Calculations with LDA, performed with CP2K, are used to establish at which strain along [0001] under uniaxial stress the volume per atom of In2SeS (R3m) comes to 26.90 Å³ within 0.03 Å³. The settings open to calculation are restricted to -1.5, -0.75, 0, +0.75 and +1.5 %.

The starting point is 0 %, for which 26.62 Å³ is found. Because the current result is too low and stretching a crystal usually gives it more volume, the search proceeds to +0.75 %. The value found there is 26.76 Å³.

A straight line through the last two runs reaches the target at about +1.50 %. The nearest available setting is +1.5 %, which gives 26.91 Å³. The deviation from the target of 26.90 Å³ is within the tolerance, so the search stops here, after three runs in all.